The task is to find, among 13 crystals of space group Ama2, one with a density of 8.372 g/cm³ ± 0.300 g/cm³. Candidates are calculated one by one with PBEsol in Quantum ESPRESSO 7.5. The candidates and their known mean atomic mass are as follows:

```
candidate    mean atomic mass (u)
TaNbC2                      74.47
LiHS                        13.34
CdCu2GeTe4                 102.82
Ni2CuSn                     74.91
ZnGa2Se4                    74.39
VMnBe                       38.30
Nb2VNi                      73.86
SiO2                        20.03
LaZnCo2Ni2                  73.26
Mn2FeSn                     71.11
LaMoP3                      65.56
Ga2SnO4                     46.02
CuAgHgGeTe4                119.38
```

In crystals of space group Ama2, mean atomic mass and density mostly rise together, according to earlier results. So a higher mean atomic mass points to a higher density. This guides the choice.

The first calculation, for SiO2, gives 2.169 g/cm³.

Since this falls short of the target, the search moves to a higher mean atomic mass. Ni2CuSn has 74.91 u and gives 9.706 g/cm³.

The linear estimate from the last two results is a mean atomic mass of about 65.20 u. Among the remaining candidates, LaMoP3 is nearest, with 65.56 u. The result is 4.672 g/cm³.

A straight line through the last two results puts the target at a mean atomic mass of about 72.43 u. Of the candidates left, LaZnCo2Ni2 is closest, at 73.26 u. It gives 8.540 g/cm³.

This is the crystal that was sought. The search ends.